I have 13 crystals that contain gallium to choose from, and I want one with an estimated Vickers hardness of 6.2 GPa within 0.2 GPa. I compute the estimated Vickers hardness for one candidate at a time, with PBEsol in VASP 6.6.1. Earlier calculations already provide the bulk modulus of each candidate. I list these values here.

```
candidate    structure  bulk modulus (GPa)
GaAl3As4           R3m                71.6
GaBAs2             R3m                91.8
GaB3Sb4           Amm2                85.3
Al2Ga3Sb4As         Cm                55.7
Ga2SbAs            R3m                58.4
GaIn3N4          P-43m               145.6
Ga4InP5            R3m                80.2
Al4GaAsP4           Cm                83.4
Al2GaBAs4         Pmm2                81.9
Al2GaIn2P5         R3m                76.9
Ga2InSb3          C222                48.1
AlGa2AsP2        I-4m2                80.2
Ga4AsPN2         P-42m               111.3
```

Earlier results for crystals that contain gallium show that those with a higher bulk modulus mostly have a higher estimated Vickers hardness, and I used this to guide my choice. I started with Ga4InP5. Its estimated Vickers hardness comes out as 7.1 GPa. Above target, so the next candidate is GaAl3As4, with a lower bulk modulus of 71.6 GPa. It gives 6.1 GPa. With this result, I have found the crystal I was looking for, after two runs.